Choosing among sheets that contain niobium by work function

In this exercise, the work function of 13 sheets that contain niobium is calculated one candidate at a time, using PBEsol in VASP, until one comes within 0.060 eV of 5.702 eV.

The following table gives the mean nearest-neighbour distance for each candidate, as found in earlier calculations.

\begin{tabular}{lr}
\hline
candidate & mean nearest-neighbour distance (Å) \\
\hline
NbWTe2Se2 & 2.6045 \\
HfNbSe4 & 2.6076 \\
ZrHfNb2Se8 & 2.6025 \\
NbMoO4 & 2.0288 \\
Nb3SnSe5S3 & 2.5204 \\
Ta3NbAl4Te16 & 2.7571 \\
Nb2ReS6 & 2.4067 \\
NbMoSe4 & 2.5393 \\
Nb3Se2S4 & 2.4792 \\
NbWSO3 & 2.0967 \\
NbTe2 & 2.7861 \\
NbMoS4 & 2.4095 \\
NbW2Se3S3 & 2.4492 \\
\hline
\end{tabular}

In earlier results for sheets that contain niobium, crystals with a larger mean nearest-neighbour distance have usually had a smaller work function. The search makes use of this trend.

1. The search begins with NbTe2, for which the result is 5.057 eV.
2. Too low. A smaller mean nearest-neighbour distance should help, so ZrHfNb2Se8 is next, with a mean nearest-neighbour distance of 2.6025 Å. It gives 5.051 eV.
3. The rule of thumb fails here: ZrHfNb2Se8 lies further from the target than before. The mean nearest-neighbour distance is not all that counts, and the search continues. To bring the value up, we pick a crystal with a smaller mean nearest-neighbour distance: Nb2ReS6, at 2.4067 Å. This gives 5.729 eV.

This is the crystal we were looking for, so the search stops here.